# Reaching a chosen maximum atomic spin moment in TiVO4 (I-4m2) by adjusting pressure

For TiVO4 (I-4m2), we search for the pressure that yields a maximum atomic spin moment of 0.623 μB, allowing a deviation of 0.006 μB. Each trial is a calculation with PBEsol in Quantum ESPRESSO 7.5. In answering it, we can draw only on calculations at 0, 4, 8, 12 and 16 GPa, the settings at which runs are possible.

We begin at 12 GPa, where the calculation yields 0.606 μB. So far the value is below the target. To learn which way to go, we make a second run at 4 GPa, and it returns 0.673 μB.

Since the runs at 4 GPa and 12 GPa bracket the target, we choose 8 GPa, which lies between them, and obtain 0.635 μB. Between the neighbouring settings 8 GPa and 12 GPa the result passes the target of 0.623 μB, but neither of them lands within the tolerance. The search therefore stops here, with 8 GPa as the closest setting at 0.635 μB. Drawing a straight line between the two results, one would expect to hit the target at about 9.7 GPa.